We want the lattice parameter c of CoWP (Pnma) to be 6.666 Å, give or take 0.004 Å. The setting we change is the pressure. Each run is an r2SCAN calculation in VASP 6.6.1. The calculations can be done at 0, 3, 6 and 12 GPa. No other settings are available.

We start at 0 GPa. The result is 6.685 Å. The last value was too high. Since pressure usually shortens the lattice parameters, the right move is toward 6 GPa. The result there is 6.648 Å. A straight line through the last two runs reaches the target at about 3.1 GPa. The nearest available setting is 3 GPa. It gives 6.666 Å. That is within the tolerance, so the search stops here.